Biaxial strain in the (0001) plane and the volume per atom of Nb3Te4 (P6_3/m)

At which biaxial strain in the (0001) plane does the volume per atom of Nb3Te4 (P6_3/m) reach 26.196 Å³, within 0.030 Å³? PBE calculations in GPAW answer this. The entries for this crystal cover 0, +0.5, +1 and +1.5 % and no other settings.

A first calculation at +0.5 % yields 26.348 Å³.

The current result is too high, and stretching a crystal usually gives it more volume. The search therefore moves to 0 %. This gives 26.192 Å³. This is within the tolerance of the target, and the search ends after two runs.